In this exercise we ask at which isotropic strain the pressure of SnTe (rock salt) reaches −3.2 GPa, within 0.2 GPa. We answer the question with LDA calculations in the unnamed code. Keep in mind that runs are available only at -1.5, +2, +2.5 and +3 %, so the answer has to be one of these values.

Our first run is at −1.5 %, and it comes out at 2.5 GPa. Our current result is too high, and we know that compressing the lattice raises the pressure. This tells us which side of the range to search, and the next run, with +2 %, gives −2.6 GPa.

The linear estimate based on the last two runs is about +2.41 %. Since +2.5 % is the nearest setting we have, we run there and find −3.2 GPa. Since the value now falls within the tolerance, no further runs are needed, and the search finishes after three runs.